For GaAlP2 (P-4m2), the question was at which share of Al replaced by Sc its lattice parameter a would equal 3.9226 Å, to within 0.0020 Å. Runs with PBEsol in VASP 6.6.1 were made to answer it. The calculations were restricted to the settings 0, 25, 50, 75 and 100 %, and no other values were accessible.

A first run was made at 100 % and gave 3.9391 Å. Since the first run was at the limit of the range and gave too high a value, every remaining candidate lay on one side of it. The following run used 75 % and returned 3.9267 Å.

That step moved towards the target without reaching it, and a run further on, at 50 %, gave 3.9219 Å. That value was close enough to 3.9226 Å, and no further runs were made. In total the search took three runs.